Which of the crystals that contain titanium has the wanted density of states near the Fermi level: work so far

Using PBEsol in GPAW, we calculate the density of states near the Fermi level of 9 crystals that contain titanium one at a time until we find one at 0.542 states/eV per atom, within 0.008 states/eV per atom. For each candidate, the volume per atom is known from previous calculations, as listed below.

```
candidate                   volume per atom (Å³)
TiPbSe3 (cubic perovskite)                24.032
Ti2FeS4 (C2/m)                            14.717
Li4TiH4 (I4/m)                             9.864
Ti2NbAl3 (P-3m1)                          16.084
TiZn2Co (Heusler)                         12.794
TiW (CsCl type)                           15.503
TiTaGe2 (R-3m)                            17.188
TiGaAgPd (F-43m)                          15.246
Ti3GeO4 (Imm2)                            10.595
```

A useful guide comes from earlier results for crystals that contain titanium: where the volume per atom is larger, the density of states near the Fermi level is mostly higher as well. For the first candidate, Ti2NbAl3, the result is 0.647 states/eV per atom. Since the value is too high, we picked Ti2FeS4, which has a smaller volume per atom of 14.717 Å³. The result is 0.547 states/eV per atom. The target is reached by Ti2FeS4, at 0.547 states/eV per atom. In total the search took two runs.